Finding the strain along a shortest lattice vector under uniaxial stress that gives WTeSe (single layer) a chosen band gap

We want to know at which strain along a shortest lattice vector under uniaxial stress the band gap of WTeSe (single layer) comes to 1.347 eV, allowing a deviation of 0.004 eV. Calculations with r2SCAN in the unnamed plane-wave code give the answer. The runs can only be made at the following settings: -0.5, 0, +0.5 and +1 %.

A first calculation at 0 % yields 1.377 eV. We are above the target, but one run cannot tell us the direction. A second run at +0.5 % gives 1.348 eV. With this result close enough to 1.347 eV, the search ends after two runs.